For Ir (fcc), the aim is a mean nearest-neighbour distance of 2.6816 Å within 0.0010 Å, reached by varying the share of Ir replaced by Rh. The runs use PBEsol in VASP. Runs can be carried out at 0, 25, 50 and 75 %, and at no other setting.

At 50 %, the initial run gives 2.6881 Å. As the value exceeds the target and the direction of change is not yet known, a further run at 0 % is made. It yields 2.7105 Å.

A linear estimate from the last two results places the target near 65 %. The closest setting available, 75 %, yields 2.6813 Å. The target of 2.6816 Å is thereby met within the tolerance, and the search ends after three runs.